The task is to find the biaxial strain in the (11-20) plane at which MoS2 (P6_3/mmc) has a density of 5.218 g/cm³, within 0.010 g/cm³. I use PBE+D3(BJ) calculations in GPAW for it. The available runs cover -1, 0, +1 and +2 %, with nothing in between.

The first run, at 0 %, gives 5.134 g/cm³. So far the value comes out too low. I choose -1 % next because stretching a crystal usually lowers its density, and it gives 5.222 g/cm³. It falls within the tolerance, which ends the search after two runs. Interpolating between the runs, exactly 5.218 g/cm³ would come at about -0.95 %.